Selection from crystals that contain nickel by volume per atom

Which of 14 crystals that contain nickel has a volume per atom of 16.464 Å³, within 0.300 Å³? The volume per atom is calculated with PBEsol in VASP 6.6.1, one candidate at a time. For every candidate, the mean atomic mass is known in advance, as listed here.

| candidate | structure | mean atomic mass (u) |
|---|---|---|
| Fe3Ni8Pt | C2/m | 69.35 |
| NiPtMo | Imm2 | 116.57 |
| Mn2Co2Ni3Pd | Pmm2 | 63.78 |
| NiCu5AgPt | Pmm2 | 84.92 |
| SrNi2Ge2 | I4/mmm | 70.05 |
| BaTiNi2Sb2 | R3m | 91.02 |
| NiPt6Si | P4/mmm | 157.16 |
| Ni6Pd2Si7Ge | Pm | 52.14 |
| LiCoNiGe | F-43m | 49.30 |
| Ni2Ge | Pnma | 63.34 |
| Ni3Pd2IrSi3 | Amm2 | 73.93 |
| CoNi2Cu3 | Cm | 61.16 |
| In3Ni3Sn2 | Pmm2 | 94.74 |
| NiAu2Sn | P4/mmm | 142.84 |

Among crystals that contain nickel, those with a higher mean atomic mass have mostly had a larger volume per atom in earlier results, and the search uses this as a guide.

The search starts with Ni6Pd2Si7Ge, which gives 12.697 Å³. The value lies below the target, so NiCu5AgPt, whose mean atomic mass is higher at 84.92 u, is calculated next. It gives 12.374 Å³. Contrary to expectation, NiCu5AgPt gave a result further from the target, so the mean atomic mass is not the sole determinant. The search proceeds. Since the value falls short of the target, a crystal with a higher mean atomic mass is chosen next. This is NiPtMo, at 116.57 u, which gives 13.470 Å³. This is below the target, so the next candidate has a higher mean atomic mass: NiAu2Sn, with a mean atomic mass of 142.84 u. It gives 16.403 Å³. This lies inside the tolerance, which identifies this crystal as the one sought.